Which of 11 crystals of two elements has a Debye temperature of 171.73 K, to within 10.00 K? We calculate the Debye temperature one candidate at a time with PET-OMat-S in UPET.

The table below lists the volume per atom of each candidate, taken from earlier calculations.

```
candidate    structure  volume per atom (Å³)
TaSi2             Fddd                  14.7
Si5Sn3            Cmm2                  25.7
AlAg7            Fm-3m                  17.5
Ni2Mo             Immm                  12.3
AlPt              R-3m                  15.2
PtSb         NiAs type                  21.4
ScNi2      cubic Laves                  13.7
Si7Sn3             R3m                  24.7
CoN        zinc blende                   9.6
RuGe2         fluorite                  17.5
TiMo2           I4/mmm                  15.8
```

Earlier work on crystals of two elements shows that their Debye temperatures mostly fall as their volumes per atom grow, so the volume per atom of a candidate is a fair guide to its Debye temperature.

For RuGe2, the first candidate, the Debye temperature is 214.30 K. We need a lower value, so we choose PtSb with its larger volume per atom of 21.4 Å³. It gives 168.86 K. This crystal meets the target of 171.73 K, so the search stops after two runs.